**Determination of the biaxial strain in the (010) plane that gives W3MoSe8 (Pmm2) a prescribed in-plane stress**

This entry determines the biaxial strain in the (010) plane at which W3MoSe8 (Pmm2) attains an in-plane stress of 3.27 GPa, within a tolerance of 0.30 GPa. The calculations use PBE+D3(BJ) and were run in GPAW 26.7.0. Calculations can be performed only at the following settings: -1.5, -0.75, +0.75 and +1.5 %.

At -1.5 %, the starting point, the result is -3.67 GPa.

The next run uses +0.75 % and gives 1.68 GPa. This setting was chosen because the value so far was too low, and more stretching needs more tensile stress.

A linear estimate from the last two results places the target near +1.42 %. The run is therefore made at +1.5 %, the closest setting available, and yields 3.28 GPa.

It agrees with the target of 3.27 GPa within the tolerance, which concludes the search.